Finding a chosen density of states near the Fermi level among films that contain scandium

Using VASP with PBEsol, candidates among 13 films that contain scandium are calculated one by one until one has a density of states near the Fermi level of 0.646 states/eV per atom, within 0.030 states/eV per atom. Each candidate already has a calculated mean nearest-neighbour distance. These are:

```
candidate	crystal structure	film	mean nearest-neighbour distance (Å)
HoScSb2(11-20)	R-3m	4.2 Å	2.8810
Sc2TaPd2Sb(110)	–	9 Å, Ta at the surface	2.6289
LuSc2N3(10-10)	P-3m1	11.2 Å	2.1229
ScHf5(10-10)	P-62m	14.3 Å	3.0302
ScB2(11-20)	P6/mmm	7.8 Å	1.9601
ScCu2IN2(11-20)	P-6m2	8.1 Å	2.0804
ScTaN2(11-20)	P6_3/mmc	7.6 Å	2.0911
ScZn(110)	CsCl type	11.7 Å	2.8259
ScHf3Si4(100)	–	14 Å, Sc at the surface	2.5507
Lu3Sc2Se5(110)	–	10 Å, Sc at the surface	2.6744
Sc2Se2O(0001)	–	7 Å, Se at the surface	2.3967
Mg3Sc(111)	Cu3Au type	5.2 Å	2.9745
ScAuSi(11-20)	P-6m2	6.3 Å	2.5865
```

Choice of candidate uses a trend from earlier results: among films that contain scandium, those with a larger mean nearest-neighbour distance mostly have a higher density of states near the Fermi level. For Mg3Sc(111), taken first, the density of states near the Fermi level is 1.329 states/eV per atom. To bring the value down, LuSc2N3(10-10) is chosen (mean nearest-neighbour distance 2.1229 Å, smaller). Result: 0.241 states/eV per atom. Linear estimate: target at a mean nearest-neighbour distance near 2.4399 Å. Of the remaining candidates, Sc2Se2O(0001) at 2.3967 Å comes closest. Result: 0.658 states/eV per atom. Match found. The search ends with this crystal.